This search goes through 14 crystals of space group Cm for a minimum direct gap of 2.478 eV, within 0.100 eV. HSE06@PBE calculations in GPAW treat one candidate at a time. Atomic positions and cells were first relaxed with PBEsol.

Each candidate's mean atomic mass, known beforehand, is given below.

```
candidate,mean atomic mass (u)
Ga2BiN3,65.1
LaSb3O8,52.7
Al4GaSb5,78.6
Al6SbAs3P2,47.5
AlSbN2,44.2
Ge4Te2SeS,82.1
LuGaO3,58.5
Pt4Se3S5,98.1
Si3Ge3Sn2,67.4
AlGa5As3P3,57.8
KAgCl2,54.5
Ge4Sn2Te3Se3,95.6
Al4AsP3,34.5
AlGa2InP4,50.6
```

In earlier results for crystals of space group Cm, mean atomic mass and minimum direct gap mostly move in opposite directions. A candidate with a higher mean atomic mass is therefore expected to have a smaller minimum direct gap. For Ge4Sn2Te3Se3, the first candidate, the minimum direct gap comes out as 0.457 eV. The last result is too low. A lower mean atomic mass points to Ga2BiN3 (65.1 u), which gives 1.432 eV. Below the target. Al6SbAs3P2 has a lower mean atomic mass, 47.5 u, and gives 1.868 eV. Too low. Next comes Al4AsP3, with a lower mean atomic mass of 34.5 u. Result: 2.428 eV. This crystal meets the target of 2.478 eV, and the search ends after four runs.